Search of crystals of four elements for a given minimum direct gap

mBEEF calculations in VASP 6.6.1, one candidate at a time, seek a minimum direct gap of 1.375 eV (within 0.070 eV) among 11 crystals of four elements. For each candidate, the formation energy from earlier calculations is as follows.

\begin{tabular}{lrr}
\hline
candidate & structure & formation energy (eV/atom) \\
\hline
Al2In4As5P & P3m1 & -0.42 \\
Al2GaAsP2 & Imm2 & -0.64 \\
ZnAlSbS & R3m & -0.52 \\
TaNbBi2O8 & P2 & -2.32 \\
Ba2NiPtO6 & P3m1 & -1.89 \\
MgHfAl2O6 & R3 & -3.36 \\
GaAuSnS4 & I-4 & -0.40 \\
Al4SeCN2 & I-42m & -0.89 \\
LaLu2YO6 & P4/mmm & -3.22 \\
GaAgSnS4 & I-4 & -0.51 \\
ScAlIn2N4 & P2/m & -0.64 \\
\hline
\end{tabular}

Among crystals of four elements, those with a higher formation energy have mostly had a smaller minimum direct gap in earlier results, and the choice of candidates follows this.

1. Al4SeCN2 comes first and gives 1.014 eV.
2. Too low, hence a lower formation energy. Ba2NiPtO6, at -1.89 eV/atom, gives 1.356 eV.

This crystal meets the target 1.375 eV within the tolerance and ends the search after two runs.